The goal is a mean nearest-neighbour distance of 2.1122 Å, within 0.0200 Å, among 10 crystals that contain arsenic. The candidates are calculated one by one with WC in GPAW.

The mean atomic mass is already known for every candidate and is listed below.

```
candidate,structure,mean atomic mass (u)
TaWMo2As4,P-6m2,107.0
AlIn2As3,P3m1,80.2
AlGaBAs3,P3m1,55.4
Sr2Au2AsP,P-6m2,112.5
Al3AgAs2Se2,P-4m2,62.1
In2AgAsSe2,I-4m2,95.1
B2SbAs,R3m,54.6
BAs,wurtzite,42.9
GaAlAs2,P-4m2,61.6
In2AsP,P-4m2,83.9
```

For crystals that contain arsenic, earlier results suggest that the mean atomic mass and the mean nearest-neighbour distance mostly rise together, so those with a higher mean atomic mass tend to have a larger mean nearest-neighbour distance. This guides the choice.

A first calculation for GaAlAs2 gives a mean nearest-neighbour distance of 2.4599 Å. The target lies below this value. The next crystal should have a lower mean atomic mass, and BAs, at 42.9 u, is chosen. Its result is 2.0627 Å. Below target. A candidate with a higher mean atomic mass is taken: B2SbAs, mean atomic mass = 54.6 u, giving 2.1143 Å. Since the result agrees with the target value, 2.1122 Å, within the tolerance, this is the crystal we wanted.